Target: a minimum direct gap of 0.58 eV (tolerance 0.10 eV) among 11 crystals of space group Imm2. I run PBEsol in GPAW 26.7.0 on one candidate after another. I did not relax the structures with the method used for these numbers. They were relaxed with PBE first.

I already have the mean atomic mass for each of them:

\begin{tabular}{lr}
\hline
candidate & mean atomic mass (u) \\
\hline
Ga2InN3 & 49.4 \\
Si5Ge & 35.5 \\
BaCaZr2O6 & 45.6 \\
AlGaInAs3 & 72.7 \\
NaLiC2 & 13.5 \\
Ga5SbP4 & 59.4 \\
BaHfAl2O6 & 46.6 \\
ScAlGaN3 & 30.6 \\
HfAl2PbO6 & 53.6 \\
SnPb4Te4Se & 153.7 \\
Al2InAs2P & 58.3 \\
\hline
\end{tabular}

Earlier results for crystals of space group Imm2 show that those with a higher mean atomic mass mostly have a smaller minimum direct gap. I use this to choose the next candidate. I begin with BaHfAl2O6 and get 3.81 eV. Too high. I switch to a higher mean atomic mass, choosing AlGaInAs3 at 72.7 u: 0.23 eV. Taking the last two results as a straight line, the target lies at a mean atomic mass near 70.1 u, so I calculate Ga5SbP4 (59.4 u) next: 0.49 eV. This is the crystal I was looking for, and the search ends after three runs.